### On the biaxial strain in the (001) plane at which SrSnO3 (P4/mbm) attains a prescribed volume per atom

At what biaxial strain in the (001) plane does the volume per atom of SrSnO3 (P4/mbm) come to 14.029 Å³, within a tolerance of 0.020 Å³? This is settled by calculations at the MACE-MPA-0 level in MACE. Calculations are, however, available only at -0.8, 0, +0.8 and +1.6 %, so the answer must be drawn from these settings alone.

The first run, at 0 %, gives 13.717 Å³. It is known that stretching a crystal usually gives it more volume. As the result obtained so far is too low, the search moves accordingly to +0.8 %, where the value is 13.865 Å³. On a linear estimate, the target should be met at approximately +1.69 %. The closest setting on offer is +1.6 %, and there the result is 14.017 Å³. With the target met to within the tolerance, nothing further is required.

A complete record of the runs, in the order made, is given in the table below.

```
strain (%)  volume per atom (Å³)
0                         13.717
0.8                       13.865
1.6                       14.017
```